## Finding a target density of states near the Fermi level among crystals of space group F222

To find, among 12 crystals of space group F222, the one with a density of states near the Fermi level of 0.34 states/eV per atom, within 0.02 states/eV per atom, I calculated the candidates one by one using PBE in VASP 6.6.1. The following table gives the mean nearest-neighbour distance of all the candidates, as found in earlier calculations.

```
candidate,mean nearest-neighbour distance (Å)
TiWSi4,2.5151
VNiSi2Ge2,2.6362
HfTaSi4,2.5950
NbAl4Mo,2.6961
VMoSi2Ge2,2.5345
TiNbAl4,2.7501
TaNiSi4,2.5922
TiPdSi,2.6118
InSn5,3.0625
TiTaSi4,2.5495
ZrNbSi4,2.6087
NbMoSi2Ge2,2.5795
```

Since earlier results for crystals of space group F222 show that a larger mean nearest-neighbour distance mostly comes with a higher density of states near the Fermi level, I let this guide the choice.

To begin with I took TaNiSi4, which gave 0.66 states/eV per atom. To bring the value down, the next candidate needed a smaller mean nearest-neighbour distance, so I took VMoSi2Ge2 (2.5345 Å), which gave 0.58 states/eV per atom. That is too high, so next I took a crystal with a smaller mean nearest-neighbour distance: TiWSi4, whose mean nearest-neighbour distance is 2.5151 Å. It gave 0.33 states/eV per atom. That makes this crystal the one being looked for, and the search stops here.